For TaNbN2 (Pm), the aim is a volume per atom of 11.76 Å³ within 0.01 Å³. The strain along [100] under uniaxial stress is varied, and each setting is calculated with PET-OMat-S in UPET. Only the settings -2, -1, 0, +1 and +2 % were available for the runs.

A first calculation at 0 % gives a value of 11.69 Å³.

Because stretching a crystal usually gives it more volume, a result that is too low tells us which side of the range to try next. We therefore choose +2 % and obtain 11.80 Å³.

Drawing a straight line through the two most recent points gives roughly +1.3 % for the target. The closest setting we can use is +1 %, and it yields 11.74 Å³.

Between +1 % and +2 % the result passes the target of 11.76 Å³, but neither of these neighbouring settings lands within the tolerance. The best available result is 11.74 Å³, from +1 %. Linear interpolation places the target at roughly +1.3 %.

The complete set of runs, in order of execution, is given in the table that follows.

| strain (%) | volume per atom (Å³) |
|---|---|
| 0 | 11.69 |
| 2 | 11.80 |
| 1 | 11.74 |